This search concerns MgSe (rock salt): which pressure gives a band gap of 1.861 eV, within 0.007 eV? Each run is a PBE calculation in Elk. All structures used here come from a prior relaxation with PBEsol. The settings available for the runs are 0, 1.5, 3, 4.5 and 6 GPa, and no others.

Run one is at 0 GPa. It gives 1.821 eV.

The value from the first run, made at the extreme setting, is too low. With only one direction left, we take 1.5 GPa next. The result is 1.858 eV. The result matches the target within the tolerance, so we stop here.